Our goal is a band gap of 0.58 eV for W2TeSe3 (P3m1), within 0.02 eV, and the setting we can change is the biaxial strain in the (0001) plane. We find it by running rev-vdW-DF2 calculations in VASP. It helps to know from the start that runs are possible only at 0, +1, +2 and +3 % and at no setting in between.

To start, we run the calculation at 0 %. It gives 0.82 eV.
With +2 %, the next run gives 0.57 eV. We chose this setting because the first run, made at one end of the range, gave a value that was too high, which leaves only the settings on one side.
This is within the tolerance, so we stop. In total the search needed two runs.